We ask at which strain along [0001] under uniaxial stress the electronic permittivity of W3MoS8 (P-6m2) reaches 12.2, within 0.1, and answer this with PBE+D3(BJ) calculations in the unnamed plane-wave code. Runs are available at -1.2, 0, +1.2 and +2.4 % and at no other settings.

At 0 %, the starting point, the result is 11.9. This is too low, and a single run does not tell us which way to go, so we made a second run at +2.4 %. It gives 11.5.

The linear estimate based on the last two runs is about -1.8 %. Running at -1.2 %, the nearest setting on offer, gives 12.2. That result lies within the tolerance, and no further runs were needed. The search took three runs in total.